Screening crystals of space group I-4m2 for a crystal with a given Young's modulus

We search among 14 crystals of space group I-4m2 for a crystal with a Young's modulus of 98 GPa, within 7 GPa. We calculate the Young's modulus for one candidate at a time with SevenNet-0 in SevenNet 0.13.0.

We list the mean nearest-neighbour distance of all candidates, taken from earlier calculations, in the table below.

| candidate | mean nearest-neighbour distance (Å) |
|---|---|
| HfCoNiSi2 | 2.3770 |
| HfSiGeSnO8 | 1.7746 |
| TiTaO4 | 2.0047 |
| ZrNbSi2O8 | 1.7284 |
| Al3As2P | 2.4340 |
| TaNbB2O8 | 1.5783 |
| BaMnIrAs2 | 2.6560 |
| TaSi4Ge5 | 2.4240 |
| La2Ti3PdO10 | 2.0055 |
| ZrVIrSi2 | 2.4835 |
| HfTiSiGeO8 | 1.7630 |
| In5As2P3 | 2.5978 |
| TiAl2Ag | 2.7623 |
| SrMnAgAs2 | 2.7978 |

The choice of candidates follows a trend seen in earlier results for crystals of space group I-4m2. In these, a larger mean nearest-neighbour distance usually comes with a lower Young's modulus.

The search begins with La2Ti3PdO10, which yields 130 GPa.

To bring the value down, we move to HfCoNiSi2, which has a larger mean nearest-neighbour distance (2.3770 Å). Its result is 122 GPa.

The result lies above the target, which points to ZrVIrSi2 with its larger mean nearest-neighbour distance of 2.4835 Å. It yields 83 GPa.

A straight line through the last two results puts the target at a mean nearest-neighbour distance of about 2.4425 Å. Of the remaining candidates, Al3As2P comes closest (2.4340 Å) and gives 92 GPa.

This crystal is therefore the one we look for, and the search ends.